## Picking one crystal from indium-doped crystals by its maximum gap near the Fermi level

The question is which of 10 indium-doped crystals reaches a maximum gap near the Fermi level of 1.14 eV, within 0.08 eV. Candidates are calculated one after another using HSE06 in the unnamed code. Distance to the site's neighbours of each candidate, from earlier calculations:

| candidate | crystal structure | defect | mean distance to neighbours (Å) |
|---|---|---|---|
| Zn2GeSnAs4 | I-4 | In-doped, cell of 40 atoms | 2.61 |
| La2Zn2SbAsO2 | P4mm | In-doped, cell of 32 atoms | 2.92 |
| CaSc2O4 | Cmcm | In-doped, cell of 42 atoms | 2.28 |
| MgSe | rock salt | In-doped, cell of 54 atoms | 2.81 |
| Zn2AlCuTe4 | I-42m | In-doped, cell of 40 atoms | 2.79 |
| AgGaS2 | I-42d | In-doped, cell of 32 atoms | 2.46 |
| MgPb5Se4S2 | C2/m | In-doped, cell of 48 atoms | 3.01 |
| CuAgHgGeTe4 | I-4 | In-doped, cell of 32 atoms | 2.78 |
| SrLu2O4 | Cmcm | In-doped, cell of 28 atoms | 2.63 |
| Mg3BN3 | P6_3/mmc | In-doped, cell of 56 atoms | 1.91 |

Guide for the choice: in earlier results for indium-doped crystals, distance to the site's neighbours and maximum gap near the Fermi level mostly move in opposite directions, a larger distance to the site's neighbours with a smaller maximum gap near the Fermi level.

The first candidate is In-doped CuAgHgGeTe4. Its maximum gap near the Fermi level comes out as 0.26 eV. That is below the target, so the next candidate should have a smaller distance to the site's neighbours: In-doped AgGaS2, whose distance to the site's neighbours is 2.46 Å. It gives 2.12 eV. A linear estimate from the last two results points to a distance to the site's neighbours near 2.63 Å. The closest remaining candidate is In-doped SrLu2O4, at 2.63 Å, which gives 2.01 eV. Search closed without a match. The results so far and the search rule put the wanted distance to the site's neighbours between 2.63 Å and 2.78 Å, but no untried candidate falls in that range. Closest: In-doped SrLu2O4, at 2.01 eV.